The mean nearest-neighbour distance of ThAl (Cmcm) is to be brought to 2.886 Å, within 0.001 Å, by choosing the strain along [100] under uniaxial stress. Calculations use AM05 in VASP 6.6.1. Only the settings 0, +1.2, +2.4 and +3.6 % are available for calculation.

Starting at 0 %, the result is 2.881 Å. The last result was too low. The relevant physical fact is that stretching a crystal usually moves its atoms apart. Accordingly, +1.2 % was chosen next. This run gave 2.884 Å. A linear estimate from the last two runs places the target near +2.0 %. The run at +2.4 %, the nearest available setting, gives 2.886 Å. This is within the tolerance. The search is complete.